Finding a crystal of chosen density among crystals of space group I-4m2

One candidate at a time, the density of 11 crystals of space group I-4m2 is calculated with AM05 in SIESTA 5.4.2 until one comes to 5.66 g/cm³ within 0.20 g/cm³. Each candidate's mean atomic mass is known in advance:

| candidate | mean atomic mass (u) |
|---|---|
| Ag2PdSnO4 | 63 |
| SnAs2Te2S2 | 84 |
| Al2Ga3Sb5 | 87 |
| AlCuAg2 | 77 |
| SiGe | 50 |
| Ga5AsP4 | 55 |
| SiSn | 73 |
| NbAlO4 | 31 |
| MgZn2O3 | 34 |
| ZrHfS4 | 66 |
| ZrTiO4 | 34 |

Earlier results for crystals of space group I-4m2 show that those with a higher mean atomic mass mostly have a higher density, which guides the choice.

1. Starting with AlCuAg2, the calculated density is 8.62 g/cm³.
2. The last result is too high, so a crystal with a lower mean atomic mass comes next: MgZn2O3, at 34 u. It gives 4.70 g/cm³.
3. A straight line through the last two results puts the target at a mean atomic mass of about 45 u. Of those left, SiGe comes nearest (50 u) and gives 5.04 g/cm³.
4. Below target. Next is Ga5AsP4, whose mean atomic mass is higher, at 55 u. It returns 4.32 g/cm³.
5. Against the rule of thumb, Ga5AsP4 lands further from the target. The mean atomic mass alone does not decide the outcome, and the search goes on. As the value is below the target, SiSn is chosen next for its higher mean atomic mass of 73 u. It yields 5.77 g/cm³.

Close enough to 5.66 g/cm³, so this crystal is the one looked for.